Tuning the density of PdPt3Si2Ge2 (Pm) through the biaxial strain in the (001) plane

Here the task is to find which biaxial strain in the (001) plane gives PdPt3Si2Ge2 (Pm) a density of 11.205 g/cm³, within 0.010 g/cm³, and SevenNet-0 calculations in SevenNet do the work. We're limited here, because the only settings available for a run are 0, +1, +2 and +3 %.

The first run is at 0 %, and it comes out at 11.464 g/cm³. The value so far is too high, and since stretching a crystal usually lowers its density, the next setting to try is +2 %, which gives 11.284 g/cm³.

The linear estimate from the last two runs is about +2.9 %. We take +3 %, as close as we can get, which gives 11.208 g/cm³. That result is within the tolerance, and the search ends.